The search looks for the biaxial strain in the (010) plane that brings the minimum direct gap of Pb2SeS (P2/m) to 0.580 eV within 0.006 eV, using r2SCAN calculations in VASP. The structures were relaxed beforehand with PBEsol. The available settings are -1, 0, +1 and +2 %. Runs at other settings are not possible.

A first run at 0 % yields 0.518 eV. The value is too low. With only one run the direction is unknown, so the next run probes +1 % and gives 0.557 eV. The last two runs give a linear estimate of about +1.6 %, so the next run is at +2 %, the nearest available setting. It gives 0.582 eV. This is within the tolerance, so the search ends.